Target minimum direct gap: a search among crystals that contain phosphorus

Which of these 10 crystals that contain phosphorus has a minimum direct gap of 0.915 eV, to within 0.060 eV? We find out by calculating candidates one after another with r2SCAN in the unnamed plane-wave code. Structural relaxation was done separately and earlier, with PBEsol.

Here is the known mean atomic mass for every candidate.

```
candidate          mean atomic mass (u)
Ga6PN5 (P31m)                      43.3
Al3SbAsP (Cm)                      51.4
Al2Ga4AsP5 (Pmm2)                  46.9
Ga3InSb2AsP (Cm)                   84.2
Al2GaInP4 (R3m)                    45.3
In6AsP5 (P3m1)                     76.6
AlGa5As3P3 (Cm)                    57.8
Cu4SnP10 (R3m)                     45.5
CaCdGeP2 (P6_3mc)                  57.4
Ga5SbAs2P2 (Imm2)                  68.2
```

Earlier results for crystals that contain phosphorus show that a higher mean atomic mass mostly goes with a smaller minimum direct gap. We use that to guide the choice. For the first candidate, Al2Ga4AsP5, the minimum direct gap is 1.868 eV. Too high. Next is Ga5SbAs2P2, whose mean atomic mass is higher at 68.2 u, and it gives 0.891 eV. This crystal fits the requirement, which wraps up the search after two runs.